Using Quantum ESPRESSO 7.5 with PBEsol, I determine at which thickness of a film with (110) faces the electron affinity of InN (zinc blende) is 4.69 eV, to within 0.03 eV. The protocol allows runs at 3.5, 7, 10.6 and 14.1 Å and at no other settings.

Run 1 is at 3.5 Å. It gives 4.36 eV.

7 Å is my second choice: the first run sat at one end of the available settings and returned a value that was too low, so the remaining options all lie on one side. The run with 7 Å gives 4.70 eV. That meets the target of 4.69 eV within the tolerance, and the search ends after two runs.